The aim is to find the strain along [0001] under uniaxial stress at which the mean nearest-neighbour distance of Si7GeC8 (P3m1) equals 1.879 Å to within 0.001 Å. Calculations were performed with r2SCAN in VASP. The computed settings are restricted to -1, 0, +1 and +2 %.

A first run was made at 0 %. It gives 1.890 Å. Because stretching a crystal usually moves its atoms apart and the present value is too high, setting −1 % was taken next. It gave 1.879 Å. This value lies within the tolerance of the target, and the search stops here.